Setting the lattice parameter a of AlInAs2 (P-4m2) by pressure

This search finds the pressure that gives AlInAs2 (P-4m2) a lattice parameter a of 4.116 Å, within 0.006 Å. Each run is a PBEsol calculation in Quantum ESPRESSO. Calculations are available only at 0, 2, 4, 6 and 8 GPa.

Run one, at 0 GPa: 4.155 Å. The current value is too high, and pressure usually shortens the lattice parameters. This points to 2 GPa as the next setting. It gives 4.116 Å. The value falls within the tolerance, and no further runs are needed.